## Searching crystals that contain oxygen for a given density

Search among 9 crystals that contain oxygen for a density of 8.768 g/cm³, within 0.100 g/cm³. Each density is calculated separately, with PBE in VASP 6.6.1.

Known beforehand: the mean atomic mass of every candidate.

| candidate | structure | mean atomic mass (u) |
|---|---|---|
| Ti2AlRuO6 | R3 | 32.0 |
| GeO2 | Pnma | 34.9 |
| NaSrLaTi4PbO12 | P-42m | 42.0 |
| La2VAlO6 | P4/mmm | 45.2 |
| Lu3NbO7 | Cmcm | 66.3 |
| HfTiNi2O6 | R3 | 44.0 |
| LiGaO2 | Cmmm | 27.2 |
| VGeO4 | Cmmm | 31.3 |
| HfSi2SnO8 | P3 | 40.1 |

Earlier data on crystals that contain oxygen help here. Those with a higher mean atomic mass tend to have a higher density. So the mean atomic mass points to the next candidate.

Start with NaSrLaTi4PbO12. Result: 5.766 g/cm³.

The value falls short. The choice moves to a higher mean atomic mass: La2VAlO6, at 45.2 u. It gives 6.490 g/cm³.

The last result is too low. So a crystal with a higher mean atomic mass is next: Lu3NbO7, with 66.3 u. It gives 8.783 g/cm³.

The tolerance is met, so this is the crystal we wanted.